We look for a band gap of 1.88 eV, to within 0.09 eV, among 11 crystals of space group Cmmm, calculating the candidates one by one with rSCAN in VASP. Earlier calculations provide the volume per atom of every candidate. We collect them in the following table.

```json
[
  {"candidate": "HfGeO4", "volume per atom (Å³)": 10.89},
  {"candidate": "HgPt3O6", "volume per atom (Å³)": 11.99},
  {"candidate": "VGaO4", "volume per atom (Å³)": 9.83},
  {"candidate": "YNiRh4", "volume per atom (Å³)": 15.92},
  {"candidate": "ScAlGa2N4", "volume per atom (Å³)": 9.61},
  {"candidate": "ZrTi2Si2Ge", "volume per atom (Å³)": 16.20},
  {"candidate": "HfSnSe4", "volume per atom (Å³)": 26.60},
  {"candidate": "TaGe", "volume per atom (Å³)": 19.34},
  {"candidate": "TiMo", "volume per atom (Å³)": 15.78},
  {"candidate": "Si3GeO8", "volume per atom (Å³)": 8.16},
  {"candidate": "HfSnS4", "volume per atom (Å³)": 22.73}
]
```

Within crystals of space group Cmmm, earlier results show the volumes per atom and band gaps mostly moving in opposite directions, with a larger volume per atom usually meaning a smaller band gap. This is what guides our choice.

1. Our first choice is HfSnS4. Its band gap is 0.00 eV.
2. The result is below the target, so we pick a crystal with a smaller volume per atom. TiMo, at 15.78 Å³, gives 0.00 eV.
3. That is too low, so next comes a crystal with a smaller volume per atom: Si3GeO8, whose volume per atom is 8.16 Å³. It gives 4.75 eV.
4. A linear estimate from the last two results places the target near a volume per atom of 12.76 Å³. The closest remaining candidate is HgPt3O6, at 11.99 Å³, which gives 0.30 eV.
5. The straight line through the last two results meets the target at a volume per atom of about 10.63 Å³, so HfGeO4, with 10.89 Å³, comes next. It gives 2.23 eV.

After five runs, the search stops without finding the crystal. The rule behind the search places its volume per atom between 10.89 Å³ and 11.99 Å³, and no candidate left untried has a value there. The nearest we came was HfGeO4, with 2.23 eV.